Which biaxial strain in the (001) plane gives K6ZnCdH10 (I-42m) a strain normal to the plane of 0.682 %, to within 0.100 %? Calculations with PBEsol in VASP are used to find out. Consider only -2, -1, +1 and +2 %, since runs at any other setting are not possible here.

A first calculation at −2 % gives 1.362 %. The value so far is too high. Since a crystal that is stretched in a plane usually gets thinner across it, the next setting is −1 %. It gives 0.673 %. Since this agrees with the target 0.682 % within the tolerance, the search stops here.